Biaxial strain in the (001) plane as a control on the maximum atomic spin moment of NaCrO2 (C2/m)

We ask at which biaxial strain in the (001) plane the maximum atomic spin moment of NaCrO2 (C2/m) reaches 2.51 μB, within 0.01 μB, and answer with PBEsol calculations in GPAW. Runs are available at -3, -1.5, 0, +1.5 and +3 % and at no other setting, so the answer must be one of these.

A first calculation at 0 % gives 2.57 μB. The result is above the target. To find the direction, we run at −1.5 % as well, and obtain 2.55 μB. The last two runs, joined by a straight line, put the target at about −4.5 %. We take −3 % as the nearest setting and find 2.51 μB. The result matches 2.51 μB within the tolerance, which ends the search.